# Finding a target band gap among crystals of space group R3m that contain chlorine

We look among 10 crystals of space group R3m that contain chlorine for one with a band gap of 4.99 eV, within 0.20 eV. The band gap is calculated with r2SCAN in GPAW, one candidate after another. The atomic positions and cell shapes had already been relaxed with PBE+D3(BJ) before the present calculations. The mean atomic mass of each candidate is already known and is listed in the table below.

| candidate | mean atomic mass (u) |
|---|---|
| LiAlNCl | 20.84 |
| Mg2PCl | 28.76 |
| TaAsCl | 97.11 |
| LiYNCl | 36.33 |
| AuBiAsCl | 129.08 |
| ScCuAsCl | 54.72 |
| Cd2AsCl | 83.80 |
| LiInNCl | 42.80 |
| LiGaNCl | 31.53 |
| NiICl | 73.68 |

The search is guided by a trend seen in earlier results for crystals of space group R3m that contain chlorine, namely that those with a higher mean atomic mass mostly have a smaller band gap.

The first candidate is TaAsCl. Its band gap is 0.00 eV. Since the value is too low, we choose LiAlNCl, which has a lower mean atomic mass of 20.84 u. The calculation yields 4.93 eV. Since the result falls within the tolerance, the search ends with this crystal.